The search asks which of 15 crystals of four elements has a band gap of 3.46 eV, within 0.20 eV. The band gap is calculated with DD-RSH-CAM in VASP, one candidate at a time. The crystal structures used here had already been relaxed with PBEsol before these calculations were run. The known mean atomic masses of the candidates are given in the table that follows.

```
candidate,structure,mean atomic mass (u)
ZnAu2SiS4,I-4,77
ZnCu2SiS4,I-4,44
Li3NbTe3Se,R3m,72
Ga2Cu2TeS3,C2,61
ZnAlGaO4,Imma,32
La2MgHfO6,R3,58
Sr3ZrTi2O9,P-3m1,40
Ca3ZrTi2O9,P-3m1,30
Li2Ga2TeS3,C2,47
MgAlGaO4,Imma,26
Li3Al2GaO6,C2/m,20
Li8GeSnO8,Amm2,21
NbAg3Te3Se,R3m,110
NbCu3Te3Se,R3m,93
Li2ZnSiS4,I-4,29
```

Since earlier results for crystals of four elements show that those with a higher mean atomic mass mostly have a smaller band gap, the mean atomic mass served as a guide in choosing the next candidate.

The search starts with Li2ZnSiS4, whose band gap comes out at 5.08 eV. Being above the target, this calls for a higher mean atomic mass. The next candidate is therefore ZnCu2SiS4, whose mean atomic mass of 44 u leads to 3.48 eV. This crystal is therefore the one the search was looking for, found after two runs.